Among 11 crystals that contain lead, one with an effective electron mass of 0.21 mₑ, within 0.01 mₑ, is wanted. The calculations are done with GLLB-SC in GPAW, candidate by candidate. The structures used here come from an earlier relaxation with PBE, not with the method of the present calculations. We start from the minimum direct gap of each candidate, which earlier calculations have already provided:

```
candidate             minimum direct gap (eV)
CdPbTe2 (R3m)                            2.06
ZnCdPb6Se8 (P2/m)                        1.11
ZnPb2Se2S (Cm)                           2.44
ZnPbS2 (R3m)                             2.83
CdPbSeS (P3m1)                           2.30
PbZrO3 (I4/mcm)                          4.31
Cs2GePbI6 (P4/mmm)                       1.57
SrTiSnPbO6 (R3m)                         5.05
Zn3Pb3TeSe3S2 (P31m)                     2.15
GePbI4 (C2/m)                            2.58
Si7PbC8 (P3m1)                           1.04
```

Among crystals that contain lead, earlier results suggest that the effective electron mass is mostly larger when the minimum direct gap is larger. The search makes use of this trend.

For ZnPb2Se2S, the first candidate, the calculated effective electron mass is 0.35 mₑ. The value lies above the target. We therefore choose a crystal with a smaller minimum direct gap, namely ZnCdPb6Se8 (1.11 eV), which gives 0.17 mₑ. The linear estimate from the last two results is a minimum direct gap of about 1.41 eV. The closest remaining candidate is Cs2GePbI6, with 1.57 eV, and it yields 0.21 mₑ. Since this is close enough to 0.21 mₑ, we have found the crystal and stop here after three runs.